The search covers 10 crystals that contain silicon and seeks a formation energy of -2.910 eV/atom, within 0.030 eV/atom, using rSCAN in VASP for one candidate after another. For each candidate, the mean nearest-neighbour distance is already known from earlier calculations:

```
candidate          mean nearest-neighbour distance (Å)
WSi (WC type)                                     2.51
Pt7Si4 (P-6m2)                                    2.44
HfSiC2 (P3m1)                                     1.94
SiSn2Pb (R3m)                                     2.69
Al2Si2O7 (Fd-3m)                                  1.80
HgSiPN (P3m1)                                     1.98
Ru4Si3Pb (R3)                                     2.44
SiGe5Sn2 (P3m1)                                   2.50
HfCo2Si2 (I4/mmm)                                 2.35
TiSiC2 (P-4m2)                                    1.94
```

For crystals that contain silicon, earlier results link a larger mean nearest-neighbour distance to a higher formation energy in most cases. The choice of the next candidate follows this trend. Starting with HgSiPN, the search obtains 0.071 eV/atom. That is too high, so the next candidate has a smaller mean nearest-neighbour distance: Al2Si2O7, with a mean nearest-neighbour distance of 1.80 Å. It gives -2.895 eV/atom. This matches the target of -2.910 eV/atom, and the search ends after two runs.